One candidate at a time, PBE calculations in SIESTA 5.4.2 give the formation energy of 10 crystals that contain magnesium until one reaches -1.23 eV/atom, within 0.09 eV/atom.

Candidates with their known mean atomic mass:

| candidate | structure | mean atomic mass (u) |
|---|---|---|
| MgScGaO4 | R3m | 29 |
| MgZnGe2O4 | P3m1 | 37 |
| MgZn2 | cubic Laves | 52 |
| MgZnSiO4 | Imma | 26 |
| Mg2TaBiN4 | I-4m2 | 62 |
| MgCdO2 | Cm | 42 |
| Mg4Hf2SiSnN8 | P1 | 45 |
| MgSc2O4 | spinel | 25 |
| LuMgHg2 | Heusler | 150 |
| CaMgTa2N4 | I-4m2 | 60 |

Earlier results for crystals that contain magnesium show that a higher mean atomic mass mostly goes with a higher formation energy. This guides the choice.

To begin, LuMgHg2 was calculated. It gives -0.80 eV/atom. Above target, so Mg2TaBiN4 is chosen for its lower mean atomic mass of 62 u. It yields -0.53 eV/atom. Against the tendency, Mg2TaBiN4 landed further from the target. Clearly mean atomic mass alone does not decide. To bring the value down, the next candidate has a lower mean atomic mass: MgZnGe2O4 (37 u). It returns -1.37 eV/atom. A straight line through the last two results puts the target at a mean atomic mass of about 41 u. Closest among those left is MgCdO2 (42 u), which gives -1.82 eV/atom. The rule of thumb fails for MgCdO2, whose result drifted from the target. More than mean atomic mass is at work. To bring the value up, the next candidate has a higher mean atomic mass: CaMgTa2N4 (60 u). It returns -1.23 eV/atom. This is the crystal that was looked for.